# Screening crystals that contain calcium for a given volume per atom

Among 12 crystals that contain calcium, which has a volume per atom of 34.57 Å³, within 0.90 Å³? To find out, we calculated the volume per atom of one candidate at a time with PET-OMat-S in UPET 0.3.1. Before the search, the mean atomic mass of each candidate was already available. It is listed below.

```
candidate     structure  mean atomic mass (u)
BaCa2Ti3O9         Cmmm                    34
CaHfN2           P4/nmm                    62
CaRh2       cubic Laves                    82
Sr2CaAsBr3       P4/mmm                    76
Ca2VSnO6         P4/mmm                    35
CaZrC4             C2/m                    30
CaCdF4             R-3m                    38
SrCa               Pmmm                    64
CaCo2O6           P-31m                    28
Ca3Mg3N4           P2/m                    25
Ca6SbAsN2         Fm-3m                    47
Ca3AsBr3          Pm-3m                    62
```

For crystals that contain calcium, earlier results indicate that the volume per atom is mostly larger where the mean atomic mass is higher. The choice of candidates follows this trend. For the first candidate, CaCdF4, the calculation yields a volume per atom of 13.90 Å³. Too low a value calls for a higher mean atomic mass. The next candidate is Sr2CaAsBr3, at 76 u, and it gives 33.98 Å³. The search is complete: this is the crystal being looked for.